The aim is to find, among 10 films that contain hafnium, one with an electron affinity of 3.7 eV within 0.1 eV. Candidates are calculated one after the other with PBEsol in Quantum ESPRESSO. The geometries were taken from an earlier relaxation with PBE.

The band gap of each candidate, known from earlier calculations, is listed below.

```json
[
  {"candidate": "Hf2SO3(100)", "crystal structure": "–", "film": "10 Å, S at the surface", "band gap (eV)": 1.970},
  {"candidate": "ZrHfSeO3(010)", "crystal structure": "–", "film": "10 Å, Se at the surface", "band gap (eV)": 1.892},
  {"candidate": "HfO2(100)", "crystal structure": "P4_2/nmc", "film": "7.2 Å", "band gap (eV)": 3.861},
  {"candidate": "Hf2Ge3O10(001)", "crystal structure": "–", "film": "7 Å, Hf at the surface", "band gap (eV)": 1.438},
  {"candidate": "Sr2ZrHfO6(001)", "crystal structure": "P2_1/c", "film": "11.7 Å", "band gap (eV)": 3.661},
  {"candidate": "Zr2HfO6(010)", "crystal structure": "–", "film": "8 Å, Hf at the surface", "band gap (eV)": 2.009},
  {"candidate": "ZrHfTi2O8(100)", "crystal structure": "I-4m2", "film": "6.8 Å", "band gap (eV)": 3.143},
  {"candidate": "Hf2SeO3(100)", "crystal structure": "–", "film": "10 Å, Se at the surface", "band gap (eV)": 0.905},
  {"candidate": "ZrHfO4(001)", "crystal structure": "P2_1/c", "film": "10.8 Å", "band gap (eV)": 3.528},
  {"candidate": "HfSiO4(001)", "crystal structure": "I4_1/a", "film": "10.5 Å", "band gap (eV)": 4.596}
]
```

For films that contain hafnium, earlier results indicate that the electron affinity is mostly smaller where the band gap is larger. The choice of candidates follows this.

We start with Hf2SO3(100), which gives 4.6 eV.

The result exceeds the target. The next candidate therefore has a larger band gap: ZrHfTi2O8(100) (3.143 eV), which gives 4.1 eV.

A straight line through the last two results puts the target at a band gap of about 4.081 eV. Of the remaining candidates, HfO2(100) comes nearest (3.861 eV) and gives 2.1 eV.

Joining the last two results by a straight line gives about 3.287 eV as the band gap for the target. ZrHfO4(001), with 3.528 eV, is nearest among those left and gives 3.0 eV.

After four runs, the search was closed without finding the sought crystal. The results indicate that a match requires band gap from 3.143 eV to 3.528 eV. None of the candidates not yet computed lies within these bounds. The best result was 4.1 eV, obtained for ZrHfTi2O8(100).